## Rh (fcc): share of Rh replaced by Co required for a given volume per atom

For Rh (fcc), the volume per atom is to be brought to 10.861 Å³, within 0.200 Å³, by choice of share of Rh replaced by Co. Each run is a calculation with PBE in GPAW 26.7.0. The set of settings for which results can be obtained is limited to 0, 25, 75 and 100 %.

At 25 %, the first run yields 13.579 Å³. Too high. To find the direction, a second run follows at 0 %, with the result 14.156 Å³. The step was in the wrong direction. At 75 %, on the other side, the value is 11.995 Å³. The step was in the right direction but too small. At 100 %, further along, the value is 10.963 Å³. The result lies within the tolerance, and the search stops here, after four runs.

The table below collects every run described so far, in the sequence in which they were performed.

| share replaced (%) | volume per atom (Å³) |
|---|---|
| 25 | 13.579 |
| 0 | 14.156 |
| 75 | 11.995 |
| 100 | 10.963 |